Pressure needed for a chosen minimum direct gap in AlIn3As3P (Pm)

For AlIn3As3P (Pm), we look for the pressure that brings the minimum direct gap to 1.19 eV, to within 0.03 eV, using LAK calculations in VASP 6.6.1. Structure relaxation was done separately, with PBE, ahead of the calculations reported here. Runs can be done only at 0, 1.5, 3, 4.5 and 6 GPa, and at no other settings.

First up is 4.5 GPa, giving 1.52 eV. Since the result is above the target and one run cannot show the way, the next run is at 3 GPa. It comes out at 1.39 eV. The last two runs, joined by a straight line, suggest about 0.7 GPa. At 0 GPa, the nearest setting on offer, the result is 1.09 eV. By a linear estimate from the last two points, the target sits at about 1.0 GPa. The run at 1.5 GPa, the closest available, gives 1.25 eV. Between 0 GPa and 1.5 GPa, two adjacent settings, the result passes 1.19 eV, yet neither one lands within tolerance. The nearest is 1.5 GPa, giving 1.25 eV. A linear estimate places the crossing near 0.9 GPa.